The question is which of 12 crystals of space group P3m1 has an effective hole mass of 1.501 mₑ, within 0.050 mₑ. The effective hole mass is calculated for one candidate at a time, with PBE in VASP. We already have the minimum direct gap of each candidate from earlier calculations. The values are as follows.

| candidate | minimum direct gap (eV) |
|---|---|
| Zn2Be2SeS3 | 2.1 |
| YScGaN3 | 1.8 |
| Zn8Te3SeS4 | 0.5 |
| Si2GePbO8 | 1.1 |
| Zn6Te2Se3S | 0.3 |
| ZnSn2S3 | 1.5 |
| Pb4Te3Se | 1.0 |
| Mg6SeS5 | 2.7 |
| Cs3BiSbBr9 | 2.3 |
| HgPbSe2 | 0.5 |
| ZrHfGeO6 | 2.3 |
| Al7BN8 | 3.9 |

Within crystals of space group P3m1, crystals with a larger minimum direct gap mostly show a larger effective hole mass. This comes from earlier results. It guides which candidate we try.

1. The search begins with Pb4Te3Se, which gives 0.378 mₑ.
2. The result is too low. The search moves to a larger minimum direct gap. The next candidate is Cs3BiSbBr9, at 2.3 eV. It yields 1.478 mₑ.

This value is close enough to 1.501 mₑ. The search is complete after two runs.